This page records a search for the isotropic strain that gives WSi2 (Fddd) a volume per atom of 14.5 Å³, within 0.5 Å³. All runs were made with PBE in the unnamed plane-wave code. The runs are restricted to -1.11, -0.82, 0 and +5.28 %.

At 0 %, a value of 13.6 Å³ is found in the first run.

Because a stretched lattice has more volume per atom, a value that is too low indicates on which side the next setting should lie. The setting +5.28 % was taken and yielded 15.9 Å³. The target of 14.5 Å³ could not be met within the tolerance. It lies between the results for 0 % and +5.28 %, two neighbouring settings, of which 0 % comes closer with 13.6 Å³. Interpolating linearly between the two results, 14.5 Å³ is reached at about +2.07 %.